Let's find the biaxial strain in the (010) plane at which the mean nearest-neighbour distance of Co3Ni3As4P2 (Cm) hits 2.2404 Å, within 0.0005 Å. We use the unnamed code with PBEsol for each run. Keep in mind that runs are possible only at -0.8, 0, +0.8 and +1.6 %, and at no other setting.

First we try 0 %. The result is 2.2376 Å. The value so far is too low. We know that stretching a crystal usually moves its atoms apart, so the next setting should be on the side this points to. That is +1.6 %, and it gives 2.2440 Å.

If we draw a straight line through the last two points, it hits the target near +0.70 %. So we run at +0.8 %, the closest available setting, and get 2.2406 Å. This result is close enough to the target of 2.2404 Å, which ends the search.